Finding the pressure that gives YTaO4 (P-4m2) the wanted minimum direct gap

Here the target is a minimum direct gap of 4.145 eV for YTaO4 (P-4m2), within 0.005 eV, and the quantity we vary is the pressure. Calculations are done with G0W0@PBE in VASP. Before the calculations, all structures were relaxed with a different method, PBE. Keep in mind that calculations are available only at 0, 4, 8, 12 and 16 GPa, so the answer has to be one of these settings.

At 8 GPa, the first calculation yields 4.113 eV. Since the result lies below the target and a single run shows no trend, we add a run at 0 GPa. It gives 4.040 eV. Drawing a straight line through the last two results, we expect the target at about 11.5 GPa. The nearest setting we can use is 12 GPa, and it gives 4.146 eV. That is close enough to the target of 4.145 eV, and the search ends after three runs.